We look for the strain along [110] under uniaxial stress that brings the density of RbBiO3 (cubic perovskite) to 7.005 g/cm³, within 0.006 g/cm³, using PET-OMat-S calculations in UPET. We can compute the crystal only at -2.4, -1.6, -0.8 and 0 %.

A first calculation at -1.6 % yields 7.024 g/cm³.

So far the result is too high, and physics points the way: stretching a crystal usually lowers its density. The search therefore tries 0 % and obtains 6.963 g/cm³.

A linear estimate from the last two results points to about -1.10 %. We run the closest setting, -0.8 %, and get 6.994 g/cm³.

No setting meets the target. The neighbours -1.6 % and -0.8 % bracket 7.005 g/cm³, but both miss it by more than the tolerance allows. Of the two, -0.8 % comes closest with 6.994 g/cm³, and a straight line between them crosses the target near -1.09 %.